**Tuning the density of AlGaPN (R3m) through the share of P replaced by As**

The aim of this part of the work was to locate the share of P replaced by As for which the density of AlGaPN (R3m) equals 3.930 g/cm³ within a tolerance of 0.040 g/cm³. The calculations were carried out with MACE-MPA-0 in MACE. Since runs are possible only at 0, 25, 50, 75 and 100 %, the answer is restricted to these values.

An initial calculation at 100 % yields 4.595 g/cm³.

With the first run at the edge of the range giving too high a value, the search could continue in one direction only, and the run at 50 % then gave 4.164 g/cm³.

From a linear estimate through the previous two runs, the target should lie at about 23 %. The closest setting that can be used is 25 %, and it gives 3.936 g/cm³.

This is close enough to the target of 3.930 g/cm³ to fall within the tolerance, which ended the search.